The aim is to find which of 13 crystals of space group P3m1 that contain nitrogen has a longitudinal speed of sound of 6.86 km/s within 0.20 km/s. Calculations with LDA in CP2K treat the candidates one after the other. Earlier calculations provide the mean nearest-neighbour distance of each candidate, listed in the following table.

| candidate | mean nearest-neighbour distance (Å) |
|---|---|
| AlGaInN3 | 1.938 |
| MgSiN2 | 1.772 |
| MgGeN2 | 1.854 |
| InSbAsN | 2.328 |
| AlGa2As2N | 2.184 |
| In3AsPN | 2.362 |
| ZnSiN2 | 1.766 |
| GaAlN2 | 1.893 |
| YGaN2 | 2.009 |
| Al3AsPN | 2.130 |
| GaInN2 | 1.985 |
| InAlN2 | 1.939 |
| Al3P2N | 2.112 |

The choice of candidates follows a trend seen in earlier results for crystals of space group P3m1 that contain nitrogen. In these, a larger mean nearest-neighbour distance usually comes with a lower longitudinal speed of sound. Our first calculation, for GaAlN2, gives 8.62 km/s. The result lies above the target, which points to Al3P2N with its larger mean nearest-neighbour distance of 2.112 Å. It yields 8.15 km/s. A larger mean nearest-neighbour distance should lower the result, so we calculate InSbAsN, with 2.328 Å, and find 4.15 km/s. A linear estimate from the last two results places the target near a mean nearest-neighbour distance of 2.182 Å. The nearest remaining candidate, AlGa2As2N with 2.184 Å, yields 5.40 km/s. Since the result is too low, the next candidate has a smaller mean nearest-neighbour distance. Al3AsPN (2.130 Å) gives 6.89 km/s. This makes it the crystal sought, and the search stops here.